## Crystals that contain antimony with a specified density of states at the Fermi level

This section searches 9 crystals that contain antimony for a density of states at the Fermi level of 0.45 states/eV per atom within 0.01 states/eV per atom, calculating one candidate after another with r2SCAN in the unnamed plane-wave code. All calculations use structures previously relaxed with PBEsol.

The mean atomic mass of each candidate is already known and is listed below.

```
candidate    structure  mean atomic mass (u)
InBSbN            P3m1                  65.3
In4Sb3I3          P2/m                 120.5
NiSbO3            P4mm                  45.7
Ba2VSbO6            Pm                  54.3
Gd2GaAu2Sb       P-6m2                 150.0
CrSbO3            P4mm                  44.4
VPb2SbO6        P4/mmm                  68.3
CoSbO3            P4mm                  45.7
Sr2Mn2ZnSb3       I4mm                  89.5
```

Rule from earlier results, limited to crystals that contain antimony: a higher mean atomic mass mostly goes with a higher density of states at the Fermi level. This rule guides the choice.

Starting with InBSbN, the calculated density of states at the Fermi level is 0.13 states/eV per atom. Too low. Next: Gd2GaAu2Sb, with a higher mean atomic mass (150.0 u). Result: 0.46 states/eV per atom. The tolerance is met, and this crystal is the one looked for. The search took two runs.